The density of In3As2P (I-4m2) should come to 5.34 g/cm³, within 0.01 g/cm³. I search over the biaxial strain in the (001) plane, with GFN1-xTB in tblite. I can only run the calculation at -1.5, 0, +1.5 and +3 %.

I begin with 0 % and get 5.28 g/cm³. So far the result is too low. I know that stretching a crystal usually lowers its density. That points to -1.5 %, and there I got 5.34 g/cm³. This is close enough to 5.34 g/cm³. The search ends after two runs.